At which share of Pb replaced by Al does the mean nearest-neighbour distance of Pb (fcc) reach 3.078 Å, within 0.030 Å? We answer this with PET-OMAD-S calculations in UPET. Only the settings 0, 25, 50, 75 and 100 % are available for runs.

The search begins at 0 %, with a result of 3.490 Å.

The first result, taken at an end of the range, was too high. This leaves only one direction open. Running with 50 % gives 3.172 Å.

A straight line through the last two points hits the target at about 65 %. At 75 %, the closest available, we obtain 3.069 Å.

This meets the target of 3.078 Å within the tolerance, and the search stops.